Question: at which pressure does the volume per atom of MgAl2SnO6 (R32) reach 9.41 Å³, within 0.03 Å³? Calculations with CHGNet 0.3.0 in the chgnet package answer it. The only available settings are 0, 4, 8 and 12 GPa.

The first run, at 0 GPa, gives 9.88 Å³. The value so far is too high. Since pressure lowers the volume per atom, the next run uses 4 GPa, which gives 9.66 Å³.

Drawing a straight line through the last two results puts the target near 8.5 GPa. The closest available setting is 8 GPa, which gives 9.48 Å³. The last step went the right way but not far enough, so the next run goes further, to 12 GPa: 9.31 Å³. The target of 9.41 Å³ falls between the results for 8 GPa and 12 GPa, and neither is close enough. The best available is 8 GPa, with 9.48 Å³. Interpolating linearly between the two gives about 9.6 GPa.